The biaxial strain in the (001) plane that gives WMoO6 (P4/n) a chosen minimum direct gap

The aim is to find the biaxial strain in the (001) plane at which the minimum direct gap of WMoO6 (P4/n) reaches 1.788 eV, within 0.020 eV. Calculations with HSE06@PBE in GPAW answer this. The geometries used here come from an earlier relaxation with PBE. The set of possible settings was limited to 0, +0.5, +1 and +1.5 %.

A first calculation at 0 % returns 2.157 eV.
Since the first setting lies at one end of the range, a result that is too high leaves only one side open. The search moves to +0.5 %. This run gives 2.022 eV.
A linear estimate from the last two points puts the target near +1.37 %. We run at +1.5 %, the closest setting available. The result is 1.781 eV.
This value meets the target of 1.788 eV within the tolerance. The search is complete.